Target: a Debye temperature of 528 K within 10 K, among 8 crystals of space group P3m1. Each candidate is calculated in turn with optB88-vdW in CP2K. Earlier calculations give the volume per atom of each candidate:

| candidate | volume per atom (Å³) |
|---|---|
| HgSiBiN | 24.1 |
| TaVMo | 15.8 |
| ZrHfCN | 12.3 |
| ZnSiN2 | 10.8 |
| AlGaInSb3 | 32.6 |
| Al3BAs2P2 | 19.9 |
| AlGaInAs3 | 25.8 |
| InAlN2 | 13.3 |

Previous results for crystals of space group P3m1 mostly pair a larger volume per atom with a lower Debye temperature, and candidates are chosen accordingly. Candidate 1 is HgSiBiN, with a Debye temperature of 127 K. Below the target, so a smaller volume per atom is tried next. ZnSiN2, at 10.8 Å³, gives 663 K. Linear estimate: volume per atom of about 14.1 Å³. Closest remaining candidate InAlN2 (13.3 Å³) gives 528 K. Match found after three runs: this crystal meets 528 K within tolerance.